Target: an ionisation energy of 5.25 eV ± 0.01 eV for WMoSe4 (single layer). Parameter varied: biaxial strain in its plane. Method: PBEsol, Quantum ESPRESSO. Calculations can be carried out at the following settings only: -2.4, -1.2, 0, +1.2 and +2.4 %.

At 0 % the first result is 5.27 eV.

The value exceeds the target, and one run does not show which way to go, so +1.2 % is tried next. It gives 5.32 eV.

The step went the wrong way, so the next run is at -1.2 %, on the other side. It gives 5.22 eV.

Settings -1.2 % and 0 % are neighbours, and the target of 5.25 eV lies between their results. Neither result is acceptable. The closest is that for 0 %, namely 5.27 eV, and linear interpolation between the two suggests the target would be met at about -0.5 %.